We are looking for a crystal among 11 crystals of space group R32 whose maximum zone-centre phonon frequency without LO shift is 873 cm⁻¹, to within 10 cm⁻¹. Each candidate is calculated with MACE-MPA-0 in MACE 0.3.16, one after the other.

The table below lists the mean nearest-neighbour distance of each candidate, taken from earlier calculations.

```
candidate    mean nearest-neighbour distance (Å)
Lu2YAlO6                                    1.99
Ta3Nb3Sn2                                   2.73
Ba2Sc3Au3O8                                 2.15
MgGeO3                                      1.95
LuAlO3                                      2.00
NdAl2BO6                                    1.71
LiAgSb2O6                                   2.06
Ga3InB4O12                                  1.52
MgAl2SnO6                                   1.93
SrAl2B2Se7                                  2.13
CrMo2N3                                     2.10
```

A useful guide comes from earlier results for crystals of space group R32: where the mean nearest-neighbour distance is larger, the maximum zone-centre phonon frequency without LO shift is mostly lower.

1. A first run for SrAl2B2Se7 yields 690 cm⁻¹.
2. Since the value is too low, we picked MgAl2SnO6, which has a smaller mean nearest-neighbour distance of 1.93 Å. The result is 705 cm⁻¹.
3. That is too low, so the next candidate should have a smaller mean nearest-neighbour distance. We chose NdAl2BO6, whose mean nearest-neighbour distance is 1.71 Å, and it gives 877 cm⁻¹.

The result lies close enough to 873 cm⁻¹, which makes this crystal the one we wanted. The search ended after three runs.